On the pressure required for a given band gap of Y4SiO8 (C2/m)

I searched for the pressure that gives Y4SiO8 (C2/m) a band gap of 3.56 eV, accepting a deviation of 0.01 eV. All runs used PBEsol with VASP. The available settings are limited to 0, 1.5, 3 and 6 GPa, so the answer has to be taken from among these.

At 1.5 GPa, the calculation gives 3.48 eV. Because the result is too low and the trend is not yet known, I ran a second calculation at 3 GPa. The result was 3.52 eV. Since the previous step helped but did not suffice, 6 GPa was tried next and gave 3.58 eV. Between 3 GPa and 6 GPa, two adjacent settings, the result passes the target of 3.56 eV, but neither lies within the tolerance. The search therefore concludes without a match. The nearest result is that of 6 GPa, at 3.58 eV, and a straight line between the two results suggests the target would be reached at approximately 5.0 GPa.